We set out to find which thickness of a hydrogen-capped film with (11-20) faces gives SiGe (wurtzite) an electron affinity of 3.17 eV, within 0.01 eV, by calculating with r2SCAN in GPAW 26.7.0. Only certain settings are open to the calculations here, namely 5.9, 7.9, 9.9 and 11.9 Å.

The first run, at 7.9 Å, gives 2.95 eV.

So far the value is too low, and with a single run there is no telling which direction helps. At 9.9 Å, the second run gives 3.14 eV.

The direction was right but the step too short, so the next run goes further, to 11.9 Å, and yields 3.17 eV.

This falls within the tolerance of the target, and the search ends after three runs.